### Finding the share of Br replaced by Cl that gives Cd3Br4F2 (I4/mmm) a set band gap

Task: find the share of Br replaced by Cl at which the band gap of Cd3Br4F2 (I4/mmm) reaches 3.554 eV within 0.050 eV, using HSE06@PBE calculations in GPAW. Structures: relaxed with PBEsol before these calculations. Runs are possible only at 0, 25, 50, 75 and 100 %.

First, at 0 %, the result is 2.985 eV.

Since the first run, at an end setting, already gave a value that is too low, only one side is left. Next: 25 %, giving 3.208 eV.

Drawing a straight line through the last two results gives roughly 64 %. The closest setting, 75 %, yields 3.724 eV.

A linear estimate puts the target at about 59 %, so 50 % is next and gives 3.546 eV.

This lies within the tolerance. Done after four runs.